Sought is the one among 14 crystals that contain gallium whose formation energy equals -0.44 eV/atom within 0.03 eV/atom. Each candidate is calculated in turn with PW91 using GPAW. From earlier calculations, the volume per atom of every candidate is already known, as listed below.

```
candidate           volume per atom (Å³)
Al2GaSb2As (I-4m2)                 27.62
TiGa (P4/mmm)                      15.76
Ga3As2P (I-4m2)                    22.97
Ga5InSb2AsP3 (Pm)                  25.17
BaZn2Ga2 (P4/nmm)                  22.64
AlGaIn2O6 (P-6m2)                  11.66
AlGaIn2Se6 (P-6m2)                 25.38
Ga2AsP (R3m)                       22.52
GaIn3Se4 (I-42m)                   27.73
ScGaN2 (P3m1)                      13.27
GaInP2 (P3m1)                      23.73
GaIn3SbAs3 (Amm2)                  29.58
Al2Ga4As5P (Cm)                    23.29
Ga5InAs3P3 (Pm)                    23.35
```

For crystals that contain gallium, earlier results point to a trend: a larger volume per atom mostly comes with a higher formation energy. The choice of candidates follows it.

First comes GaInP2, whose formation energy comes out as -0.30 eV/atom. Since the result is too high, the next candidate has a smaller volume per atom. Ga2AsP, with 22.52 Å³, gives -0.38 eV/atom. Too high. Moving to a smaller volume per atom, the next choice is TiGa (15.76 Å³), which yields -0.46 eV/atom. This is the crystal that was looked for, and the search ends here.